**Finding the thickness of a film with (110) faces that gives MgO (zinc blende) a chosen electron affinity**

The aim is to find the thickness of a film with (110) faces that gives MgO (zinc blende) an electron affinity of 2.95 eV, to within 0.01 eV. Runs with LDA in GPAW 26.7.0 settle the question. Runs are available only at the following settings: 6.4, 8, 9.6 and 11.2 Å.

A first run at 11.2 Å yields 2.87 eV. Since the first value, taken at one end of the available settings, was too low, the remaining candidates all lie on a single side. Next comes 9.6 Å, and it gives 2.89 eV.

The last step went the right way but not far enough, so the next run goes further, to 8 Å. It gives 2.90 eV. Going the same way a bit further, the run at 6.4 Å gives 2.95 eV. The result lies within the tolerance, and the search is finished.